Which of 11 crystals that contain oxygen has a density of 5.884 g/cm³, within 0.200 g/cm³? The density is calculated with PET-MAD-S 1.6 in UPET, one candidate at a time. Known beforehand for all candidates is the mean atomic mass, given here:

| candidate | structure | mean atomic mass (u) |
|---|---|---|
| TaVIn2O8 | Amm2 | 49.13 |
| Ba3Ti2O7 | Fmm2 | 51.64 |
| LaCuSO | P4/nmm | 62.63 |
| Mg3Al2O6 | R3m | 20.26 |
| MgZnO2 | P-3m1 | 30.42 |
| K3VO4 | I-42m | 29.03 |
| Sc2TiSiO7 | Cm | 25.26 |
| Li5CuSO2 | P4/mmm | 18.03 |
| VSbO5 | Amm2 | 36.10 |
| Sr3SnO | Pm-3m | 79.51 |
| Ta2NbWO8 | Imm2 | 63.89 |

Among crystals that contain oxygen, a higher mean atomic mass has mostly gone with a higher density in earlier results. The search uses this as a guide.

1. First, Ta2NbWO8 is calculated. Result: 9.131 g/cm³.
2. The value is too high. The candidate MgZnO2 has a lower mean atomic mass, 30.42 u, and its result is 5.314 g/cm³.
3. A straight line through the last two results puts the target at a mean atomic mass of about 35.42 u. Of the remaining candidates, VSbO5 comes nearest (36.10 u) and gives 4.749 g/cm³.
4. VSbO5 moved the value away from the target. The mean atomic mass is therefore not the only factor, and the search continues. Since the value is below the target, the search moves to a higher mean atomic mass. Ba3Ti2O7, at 51.64 u, yields 5.965 g/cm³.

The search ends with this crystal.